Calculations at the r2SCAN level in the unnamed plane-wave code were used to locate the pressure at which HfTiSiSnO8 (I-4m2) attains a band gap of 3.280 eV, to within 0.020 eV. Runs can be carried out only at 0, 4, 8, 12 and 16 GPa, with no intermediate settings.

The search starts at 16 GPa with a result of 3.361 eV. With the first run placed at one end of the range of settings and its result too high, all remaining candidates lie on a single side. Among them, 8 GPa comes next, and it gives 3.220 eV. A straight line through the last two runs reaches the target at about 11.4 GPa. The nearest available setting is 12 GPa, which gives 3.292 eV. This value is within the tolerance, so the search ends after three runs.